At which pressure does the volume per atom of ZrHfO4 (P-4m2) come to 11.13 Å³, within 0.02 Å³? We determine this with PBE in VASP 6.6.1. The available settings are 0, 2, 4 and 6 GPa, and no others.

At 0 GPa, the first run yields 11.38 Å³. The value so far is too high. Since pressure lowers the volume per atom, the next run moves to 4 GPa, which gives 11.13 Å³. With this value inside the tolerance, no further run is needed.